Target: a band gap of 3.875 eV, within 0.200 eV. Candidates: 12 crystals that contain lutetium. Each is calculated in turn with PBE, using CP2K.

Already known for every candidate is its mean atomic mass:

| candidate | mean atomic mass (u) |
|---|---|
| LuSc2F9 (Cmmm) | 36.32 |
| La3LuO6 (Pm) | 68.77 |
| Lu2YAlO6 (P4/mmm) | 56.18 |
| LuScSi2O7 (C2) | 35.28 |
| Lu2ScAlO6 (P-6m2) | 51.79 |
| LuAlBi2O6 (R3) | 71.59 |
| Lu3Ru2 (P6_3/m) | 145.41 |
| Lu2InN3 (P-3m1) | 84.46 |
| Lu2Si3N4O3 (P-42_1m) | 44.85 |
| Lu4P2O3 (P-6m2) | 89.98 |
| Lu3InN (Pm-3m) | 130.75 |
| LuNbN2F2 (P-4m2) | 55.65 |

Since earlier results for crystals that contain lutetium mostly pair a higher mean atomic mass with a smaller band gap, the search is guided by the mean atomic mass. First candidate: LuSc2F9, with 5.619 eV. The result is above the target. A higher mean atomic mass is needed, so La3LuO6 (68.77 u) comes next and gives 3.799 eV. With this result the target 3.875 eV is met, and this crystal is the answer.